We calculate the minimum direct gap of MgBe3Ge4P8 (C2) with r2SCAN in VASP 6.6.1 at several values of the biaxial strain in the (001) plane, and stop when it reaches 1.058 eV within 0.020 eV. At present the workflow accepts just the settings -2.25, -1.5, -0.75 and 0 %.

We start at 0 % and get 1.440 eV. At the outermost setting the first run gives a value that is too high. The remaining candidates all lie on one side, and the next run, with -1.5 %, gives 1.208 eV. The last two runs define a straight line that meets the target at roughly -2.47 %. We take -2.25 %, the nearest available setting, and obtain 1.049 eV. This falls within the tolerance, which completes the search in three runs.